Finding the share of Al replaced by Ge that gives TaNbAl6 (C2/m) a chosen density of states near the Fermi level

I looked for the share of Al replaced by Ge at which the density of states near the Fermi level of TaNbAl6 (C2/m) reaches 0.214 states/eV per atom, within 0.006 states/eV per atom, by calculating it with PBEsol in SIESTA. All calculations used structures that had previously been relaxed with PBE. Only 0, 2.78, 5.56 and 8.33 % can be used as settings.

At 2.78 %, the first calculation yields 0.197 states/eV per atom. Because the result is too low and a single point gives no direction, the next run was at 8.33 %. It yields 0.272 states/eV per atom. Since the results at 2.78 % and 8.33 % bracket the target, the next run was at 5.56 %, between the two. It yields 0.228 states/eV per atom. Since the target of 0.214 states/eV per atom lies between the results of the adjacent settings 2.78 % and 5.56 %, and neither is within the tolerance, the search stops here without a match. I take 5.56 % as the closest setting (0.228 states/eV per atom). A linear estimate puts the target at about 4.3 %.